This search looks among 10 crystals that contain aluminium for one with a mean nearest-neighbour distance of 2.176 Å, within 0.010 Å. Candidates are calculated one by one with r2SCAN in VASP.

The following table lists the candidates with their mean atomic mass, known beforehand.

| candidate | structure | mean atomic mass (u) |
|---|---|---|
| Al5InSb6 | Pm | 82 |
| Al4Ni3Pd | P4/mmm | 49 |
| Al2In2As3P | Pmm2 | 67 |
| Al3Ga3As2P4 | Pmm2 | 47 |
| Sc6AlGaN8 | C2 | 30 |
| Al5GaSb5As | Pmm2 | 74 |
| Al2CuAg | R3m | 56 |
| Al4GaCo5 | P4/mmm | 47 |
| AlMo | Cmme | 61 |
| Al3SbAs2 | P2/m | 59 |

Among crystals that contain aluminium, a higher mean atomic mass mostly goes with a larger mean nearest-neighbour distance. This follows from earlier results and guides the search. For Al5InSb6, the first candidate, the calculated mean nearest-neighbour distance is 2.683 Å. This is too high, so the next candidate has a lower mean atomic mass: Sc6AlGaN8, with 30 u. It gives 2.175 Å. This crystal meets the target. The search took two runs.